This study searches for the strain along [001] under uniaxial stress that brings the density of Zn3Ni3Au2 (P-4m2) to 12.204 g/cm³, to within 0.004 g/cm³, using PBEsol calculations in Quantum ESPRESSO. Only the settings -1.5, -0.75, 0, +0.75 and +1.5 % were available for the runs.

A first calculation at +0.75 % returns 12.229 g/cm³. At this point the result is too high. It is known that stretching a crystal usually lowers its density. This points the search toward +1.5 %, where the value is 12.205 g/cm³. That value is close enough to the target of 12.204 g/cm³, and no further runs are needed.